For YRh2Si2 (I4/mmm), we vary the pressure until the mean nearest-neighbour distance matches 2.5048 Å within 0.0010 Å. All runs use revTPSS in VASP 6.6.1. The available settings are limited to 0, 2, 4 and 6 GPa.

At 0 GPa, the first calculation yields 2.5214 Å.

We know that pressure usually brings the atoms closer together. As the present value is too high, the search continues with 2 GPa and obtains 2.5131 Å.

A straight line through the last two runs reaches the target at about 4.0 GPa. The nearest available setting is 4 GPa, which gives 2.5053 Å.

This value is within the tolerance, which ends the search.